Among 9 films with (11-20) faces, we look for one with a surface energy of 0.308 J/m², within 0.030 J/m², calculating the surface energy with PBE+D3(BJ) in SIESTA 5.4.2 for one candidate at a time. The following table collects the mean nearest-neighbour distance for each candidate, as obtained in earlier calculations.

| candidate | crystal structure | film | mean nearest-neighbour distance (Å) |
|---|---|---|---|
| GaInSb2(11-20) | P3m1 | 4.5 Å | 2.70 |
| CdHgS2(11-20) | P3m1 | 4.2 Å | 2.50 |
| SrCaF4(11-20) | R-3m | 5.9 Å | 2.35 |
| ZnHgSeS(11-20) | P3m1 | 6.2 Å | 2.42 |
| RbLaCl4(11-20) | R-3m | 10.2 Å | 2.88 |
| In2AsP(11-20) | R3m | 6.4 Å | 2.59 |
| ZnCdTe2(11-20) | R3m | 6.8 Å | 2.69 |
| MgSnN2(11-20) | R3m | 6.8 Å | 2.04 |
| ZnCdO2(11-20) | R3m | 10.1 Å | 2.00 |

In earlier results for films with (11-20) faces, candidates with a larger mean nearest-neighbour distance mostly had a lower surface energy, so we let the mean nearest-neighbour distance steer the search.

The search starts with GaInSb2(11-20), which gives 0.488 J/m². To bring the result down, we pick a crystal with a larger mean nearest-neighbour distance, namely RbLaCl4(11-20) (2.88 Å), and obtain 0.302 J/m². This meets the target of 0.308 J/m² within the tolerance, so the search ends with this crystal.